Finding a crystal with the wanted band gap among crystals of three elements

Which of 13 crystals of three elements has a band gap of 1.80 eV, within 0.30 eV? We calculate the band gap one candidate at a time with HSE06@PBE in GPAW 26.7.0. The crystal structures used here are relaxed beforehand with PBEsol.

For each candidate we already know the mean atomic mass, as listed below.

| candidate | mean atomic mass (u) |
|---|---|
| SrMgF4 (R-3m) | 31 |
| Al2GaAs3 (P3m1) | 58 |
| MgZn3S4 (Pm) | 44 |
| AlAsO4 (P3_221) | 28 |
| K3NaF4 (Pm-3m) | 27 |
| NaGaF4 (Cmcm) | 28 |
| Li2SnCl6 (Fm-3m) | 38 |
| GeSnO4 (I4_1/a) | 43 |
| Mg4Te3Se (P-4m2) | 70 |
| CdZnS2 (P-6m2) | 60 |
| Si5CN8 (I-4) | 19 |
| NaAg3I4 (P-43m) | 107 |
| In2PBr (Pmn2_1) | 85 |

Earlier results for crystals of three elements show that those with a higher mean atomic mass mostly have a smaller band gap. We use this to guide the choice.

1. For MgZn3S4, the first candidate, we get 3.59 eV.
2. Too high, so we pick CdZnS2, with a higher mean atomic mass of 60 u, and get 1.61 eV.

That makes this crystal the one we want, and we stop here.